The question here is which of 14 films with (11-20) faces has a surface energy of 1.39 J/m², within 0.06 J/m². The surface energy was calculated with PET-OMat-S in UPET, for one candidate at a time. Below, the candidates are listed together with their mean nearest-neighbour distance from earlier calculations.

```
candidate          crystal structure   film  mean nearest-neighbour distance (Å)
SnGeSiC(11-20)                  P3m1  5.6 Å                                2.056
BaPt(11-20)                NiAs type  7.5 Å                                2.938
ZnBe6Ni(11-20)                  R-3m  3.7 Å                                2.181
GaIn2SbAs2(11-20)               P3m1  6.5 Å                                2.625
Si3GeSn2C4(11-20)               P3m1  6.9 Å                                1.982
Si3C(11-20)                     P3m1  6.8 Å                                1.980
SnPb4S5(11-20)                  R-3m  4.2 Å                                2.700
InAuTeSe(11-20)                  R3m  9.1 Å                                2.618
VSiC2(11-20)                    P3m1  4.7 Å                                1.846
MgSe(11-20)                 wurtzite  6.3 Å                                2.537
In4As2PN(11-20)                  R3m  6.1 Å                                2.442
YInP2(11-20)                    R-3m  6.0 Å                                2.733
In2AsP(11-20)                   R-3m  9.8 Å                                2.718
Al3GaBiAs3(11-20)                R3m  8.3 Å                                2.508
```

For films with (11-20) faces, earlier results indicate that the surface energy is mostly lower where the mean nearest-neighbour distance is larger. The choice of candidates follows this trend. The first candidate is InAuTeSe(11-20), whose surface energy comes out as 0.08 J/m². This is too low, so the next candidate should have a smaller mean nearest-neighbour distance. We chose Si3C(11-20), with a mean nearest-neighbour distance of 1.980 Å, which gives 0.73 J/m². The value lies below the target. A crystal with a smaller mean nearest-neighbour distance is therefore next: VSiC2(11-20), whose mean nearest-neighbour distance is 1.846 Å. It gives 2.16 J/m². The search did not yield a suitable crystal for the target of 1.39 J/m². Based on the values obtained and the rule used to choose candidates, such a crystal should have a mean nearest-neighbour distance between 1.846 Å and 1.980 Å. There is no untried candidate in this range. The nearest value was that of Si3C(11-20), 0.73 J/m².